## IrMoO4 (Cmmm): finding the pressure that gives a chosen lattice parameter b

Which pressure brings the lattice parameter b of IrMoO4 (Cmmm) to 6.4040 Å, within 0.0090 Å? Calculations with PBE, carried out in the unnamed code, settle this. Only the settings 0, 5, 10, 15 and 20 GPa can be computed.

Starting at 0 GPa, we obtain 6.5450 Å.

At this stage the value is too high. Because pressure usually shortens the lattice parameters, the search moves to 5 GPa. The result is 6.4941 Å.

The last two runs define a straight line. It meets the target at roughly 13.9 GPa, so the next run is at 15 GPa. The value is 6.4035 Å.

The result falls within the tolerance around the target. The search is complete after three runs.